At which biaxial strain in the (001) plane does the volume per atom of ZnP2O6 (Cc) come to 13.2 Å³ within 0.1 Å³? This was determined from a series of PBEsol calculations performed with VASP. Runs are available at -1, 0, +1 and +2 % and at no other settings.

We began at 0 %, which yields 13.4 Å³.

The value obtained so far is too high. Since stretching a crystal usually gives it more volume, the next run was made at −1 %, which gives 13.2 Å³.

This lies within the tolerance, and the search ends here.